This section traces a search for the biaxial strain in the (001) plane at which the effective electron mass of TiO2 (Pbca) equals 1.488 mₑ, within 0.010 mₑ, based on RPBE calculations performed in VASP. All calculations start from crystal structures that were first relaxed with PBEsol. It should be kept in mind that the calculations were restricted to -0.5, 0, +0.5 and +1 %.

A first calculation at 0 % gives a value of 1.591 mₑ. The value is too high, but with only one point the direction is unclear. A run at +1 % gives 1.710 mₑ. Fitting a straight line to the last two results gives an estimate of about -0.87 %. The nearest available choice is -0.5 %, where the calculation returns 1.491 mₑ. The value falls within the tolerance, and the search stops here, having used three runs.